Here we search 11 crystals that contain selenium for a band gap of 0.38 eV within 0.06 eV. We run mBJ calculations in VASP 6.6.1, one candidate after the other. Before these calculations, the structures had been relaxed with r2SCAN, which is not the method used for the values here. We do know one thing in advance: the mean atomic mass of each candidate, listed below.

| candidate | mean atomic mass (u) |
|---|---|
| ZnCd4Se2S3 (R3m) | 77 |
| MgSe (rock salt) | 52 |
| Zn6TeSe3S2 (P2) | 68 |
| Ga4TeSeS2 (Ama2) | 69 |
| Sn3Pb5Se8 (P2/m) | 126 |
| Cd4TeSe3 (P-43m) | 102 |
| ZnCu2GeTe2Se2 (P1) | 85 |
| Al2TeSe4 (I4/m) | 71 |
| ZnHgSe2 (Pmn2_1) | 106 |
| In2CuAgTe2Se2 (C2) | 102 |
| Zn2Cd2TeSeS2 (Pm) | 78 |

The search is guided by a trend seen in earlier results for crystals that contain selenium, where a higher mean atomic mass mostly goes with a smaller band gap.

1. For Ga4TeSeS2, our first candidate, the calculation gives 0.53 eV.
2. To bring the result down, we pick a crystal with a higher mean atomic mass, namely Al2TeSe4 at 71 u. The calculation gives 1.87 eV.
3. Here the rule of thumb fails: Al2TeSe4 takes us further from the target. The mean atomic mass alone does not decide the result, but we continue. Since we are above the target, we move to a higher mean atomic mass. The candidate is Cd4TeSe3 (102 u), and it gives 1.72 eV.
4. The result is above the target, so the next candidate should have a higher mean atomic mass. We take Sn3Pb5Se8, whose mean atomic mass is 126 u, and get 0.34 eV.

This result agrees with 0.38 eV within the tolerance, and the search ends with this crystal after four runs.